At which pressure does the mean nearest-neighbour distance of IrO2 (rutile) reach 1.9653 Å, within 0.0008 Å? We answer this with PBE calculations in VASP 6.6.1. Runs can be performed at 0, 1.5, 3 and 6 GPa, but not at any intermediate setting.

At 0 GPa, the first result is 1.9811 Å.

So far the value is too high. We know that pressure usually brings the atoms closer together, so the search continues with 1.5 GPa and obtains 1.9769 Å.

A linear estimate from the last two results points to about 5.6 GPa, so we run at 6 GPa and obtain 1.9649 Å.

That result meets the target of 1.9653 Å within the tolerance, and we stop after three runs.